# BaSrTi2O6 (Fm-3m): volume per atom against biaxial strain in the (110) plane

Aim: find the biaxial strain in the (110) plane at which BaSrTi2O6 (Fm-3m) has a volume per atom of 12.9 Å³, within 0.1 Å³, using rigid-ion Morse in LAMMPS. The only available settings are -2.4, -1.2, 0, +1.2 and +2.4 %.

Starting at 0 % gives 12.5 Å³. Stretching a crystal usually gives it more volume. With the current value too low, the next setting is +2.4 %, which yields 12.9 Å³. This is within tolerance of the target, so the search ends.